Search across 9 crystals that contain scandium. Target density of states near the Fermi level: 1.397 states/eV per atom ± 0.040 states/eV per atom. Each candidate is run with RPBE in SIESTA.

Earlier calculations supply volume per atom for all candidates, listed below.

```
candidate  structure  volume per atom (Å³)
ScCu       CsCl type                  17.6
ScAl       CsCl type                  19.7
Sc6BiSb        P-6m2                  24.0
Ca2ScAuO4     P4/mmm                  14.7
ScSi            Cmcm                  18.5
La3ScN         Pm-3m                  28.7
ScAg       CsCl type                  20.9
ScB2          P6/mmm                  10.2
ScCd       CsCl type                  22.8
```

Earlier results for crystals that contain scandium show that a larger volume per atom mostly comes with a higher density of states near the Fermi level. This guides the choice of candidate. Run 1, ScB2: 0.308 states/eV per atom. The result is below target, so Sc6BiSb, with a larger volume per atom of 24.0 Å³, is next. It gives 1.386 states/eV per atom. This crystal meets the target within tolerance. The search stops here.